Among 11 crystals of space group Pm, one with a volume per atom of 19.63 Å³ is sought. The tolerance is 0.40 Å³. Calculations use rev-vdW-DF2 in VASP 6.6.1 and cover one candidate per run.

The mean atomic mass is available for all candidates. The table shows it.

```
candidate    mean atomic mass (u)
Hg3SnTeSe3                  135.6
Sc3SbTe4Se2                  92.5
Ge3PbTe4                    116.9
Ge3PbSe4                     92.6
Ge5Sn3TeSe7                  87.5
MgGeO2                       32.2
ZrPtSe2S2                    84.7
Ge2Sb4Te5S3                  97.6
Re4Te5SeS2                  127.2
Ge3PbS4                      69.2
Ti4Te7S                      93.1
```

Earlier results for crystals of space group Pm show a trend. Those with a higher mean atomic mass mostly have a larger volume per atom. This guides the choice of candidates.

Ge5Sn3TeSe7 is calculated first. It gives 25.60 Å³.

The last result is too high. A crystal with a lower mean atomic mass is next. This is Ge3PbS4, with a mean atomic mass of 69.2 u. It gives 22.18 Å³.

Since the value is too high, MgGeO2 follows. Its mean atomic mass of 32.2 u is lower. The calculation gives 14.57 Å³.

After three runs, the search is closed without a result. By the guiding rule and the values obtained, the wanted crystal should have a mean atomic mass between 32.2 u and 69.2 u. No remaining candidate has a mean atomic mass in that range. The nearest value came from Ge3PbS4, at 22.18 Å³.